At which strain along [11-20] under uniaxial stress does the mean nearest-neighbour distance of Al2SbAs (R3m) come to 2.5100 Å, within 0.0004 Å? Calculations with PBEsol in VASP answer the question. For this question, the data set offers runs at -2, -1, 0, +1 and +2 % and nowhere else.

We start at +1 % and obtain 2.5187 Å. The value so far is too high. Since stretching a crystal usually moves its atoms apart, the search moves to 0 %, which gives 2.5182 Å. That step points the right way but falls short, so we go further, to -1 %, which yields 2.5141 Å. A straight line through the last two runs reaches the target at about -2.0 %. The nearest available setting is -2 %, which gives 2.5101 Å. With this result inside the tolerance, the search is complete.